## Picking one of the films that contain oxygen by its ionisation energy

Here the question was which of 16 films that contain oxygen reaches an ionisation energy of 8.187 eV, to within 0.200 eV. The candidates were done one after another with r2SCAN in the unnamed plane-wave code. From earlier calculations, the mean nearest-neighbour distance of each candidate is already known:

| candidate | crystal structure | film | mean nearest-neighbour distance (Å) |
|---|---|---|---|
| TiGeO4(010) | Cmmm | 6.4 Å | 1.839 |
| LaZnPO(100) | P4/nmm | 12.0 Å | 2.352 |
| Ba2ZrO4(100) | I4/mmm | 4.2 Å | 2.191 |
| ScInO3(11-20) | R3c | 5.5 Å | 2.031 |
| Sc6TeO12(11-20) | R-3 | 9.2 Å | 1.964 |
| Al3GaO6(11-20) | R-3 | 7.3 Å | 1.771 |
| SnSiO4(010) | Cmmm | 6.4 Å | 1.839 |
| PbSeO3(001) | P2_1/m | 19.2 Å | 1.861 |
| CaSnO3(11-20) | R-3 | 5.5 Å | 2.054 |
| SrO2(100) | Cmcm | 7.7 Å | 1.819 |
| Y2ScAlO6(11-20) | P-6m2 | 7.1 Å | 1.964 |
| CaZnO2(11-20) | R-3m | 6.4 Å | 2.083 |
| Mg5Ni2O7(110) | – | 10 Å, Ni at the surface | 2.037 |
| BiVO4(100) | I4_1/amd | 3.7 Å | 1.794 |
| LiNbO2(11-20) | P6_3/mmc | 7.2 Å | 1.983 |
| ZrGeO4(100) | C2/m | 11.2 Å | 1.853 |

Among films that contain oxygen, a larger mean nearest-neighbour distance has mostly gone with a lower ionisation energy in earlier results. I used that to guide the choice.

For the first run I took PbSeO3(001), and the result is 5.815 eV.

Since the value falls short, the next candidate is Al3GaO6(11-20), whose mean nearest-neighbour distance of 1.771 Å is smaller. The result is 8.046 eV.

This is close enough to the target of 8.187 eV, so the search ends here, after two runs.